**Which share of Sn replaced by Si puts the density of GeSn (Pmma) where we want it**

We want the share of Sn replaced by Si at which GeSn (Pmma) has a density of 4.87 g/cm³, give or take 0.08 g/cm³. The runs below use AM05 in VASP 6.6.1. For this one, runs can be done at 0, 25, 50, 75 and 100 % and nowhere in between.

I started at 75 %, which gives 4.42 g/cm³.

This falls short of the target. To find out which way to move, the next run is at 25 %, and it comes out at 5.20 g/cm³.

From the last two results, a straight line hits the target at roughly 46 %. The nearest setting, 50 %, gives 4.82 g/cm³.

That is within the tolerance, so the search stops here.